The question is which strain along [001] under uniaxial stress gives Th2CeO6 (Immm) a band gap of 3.05 eV, allowing 0.01 eV. It is settled by r2SCANh calculations in the unnamed plane-wave code. Structural relaxation preceded these calculations and was done with r2SCAN. Of all possible settings, only -1.6, -0.8, 0, +0.8 and +1.6 % are covered by calculations.

At +0.8 %, the starting point, the result is 3.02 eV. The result falls short of the target. To find the direction, a second run follows at 0 % and yields 3.05 eV. With that, the result lies within the tolerance, and the search stops after two runs.